Using optB88-vdW in SIESTA 5.4.2, I looked for the pressure that brings the effective hole mass of Y3TaO7 (Cmcm) to 1.762 mₑ, to within 0.004 mₑ. Before these calculations, the structures had been relaxed with PBEsol. Keep in mind that we can run it at 0, 4, 8 and 16 GPa, and at no other setting.

Starting at 0 GPa, the result was 1.753 mₑ. Next comes 4 GPa, with a result of 1.764 mₑ. The reason for this choice is that the first run, at an end of the available settings, gave a value that was too low, which leaves only one side open. This result is close enough to 1.762 mₑ, so no further runs are needed. The search took two runs in total. Between the runs, an interpolation puts exactly 1.762 mₑ at about 3.27 GPa.